A target density among crystals of space group Cmmm that contain oxygen

Target: a density of 5.72 g/cm³, with a tolerance of 0.20 g/cm³. Candidates: 9 crystals of space group Cmmm that contain oxygen. Each is calculated in turn with CHGNet 0.3.0 in the chgnet package.

The table below gives the known mean atomic mass of every candidate.

```
candidate  mean atomic mass (u)
IrRuO4                     59.5
HfTi2WO8                   48.8
ZrSiO4                     30.6
Cr2MoO9                    28.7
ZrHf3O8                    62.9
TaW2O8                     61.5
Cr2S3O3                    31.0
HfSiO4                     45.1
TaVO4                      49.3
```

The choice is guided by earlier results for crystals of space group Cmmm that contain oxygen, where a higher mean atomic mass mostly went along with a higher density.

1. For IrRuO4, the first crystal calculated, the density is 9.11 g/cm³.
2. The value is above the target. A lower mean atomic mass is therefore sought, and HfSiO4 (45.1 u) is calculated next, giving 7.28 g/cm³.
3. Drawing a straight line through the two latest results gives a mean atomic mass of about 32.8 u. We take Cr2S3O3, at 31.0 u the closest of those left, and get 3.06 g/cm³.

The search ends here without a match. Going by the results so far and the rule that guided the search, the crystal we want should have a mean atomic mass between 31.0 u and 45.1 u, but none of the untried candidates falls in that range. The closest result came from HfSiO4, at 7.28 g/cm³.